The task is to find the share of Pd replaced by Au at which Pd (fcc) has a bulk modulus of 191.46 GPa, within 2.00 GPa, using PBEsol in VASP 6.6.1. Calculations are available only at the following settings: 0, 25, 50, 75 and 100 %.

The search begins at 0 %, with a result of 205.70 GPa. Because the first setting lay at the limit of the range and the value came out too high, only one side is left to search. The run at 25 % gives 197.30 GPa.

By a linear estimate, the target lies at about 42 %. The next run uses the nearest available setting, 50 %, and gives 191.37 GPa. The result meets the target of 191.46 GPa within the tolerance, so no further run is needed. The search took three runs.